This search addresses the biaxial strain in the (0001) plane at which SnSb2Te4 (R-3m) attains an in-plane stress of -1.8 GPa (tolerance 0.2 GPa), using CP2K 2026.2 at the LDA level. Only the settings -2.4, -1.2, +1.2 and +2.4 % were accessible to the calculations.

A value of 0.9 GPa results from the initial calculation at +1.2 %. Because more stretching needs more tensile stress and the current value was too high, -1.2 % was chosen for the next run, giving -0.9 GPa.

A straight line through the last two runs reaches the target at about -2.4 %. The nearest available setting, -2.4 %, gives -1.8 GPa. The tolerance is therefore satisfied, and the search was completed after three runs.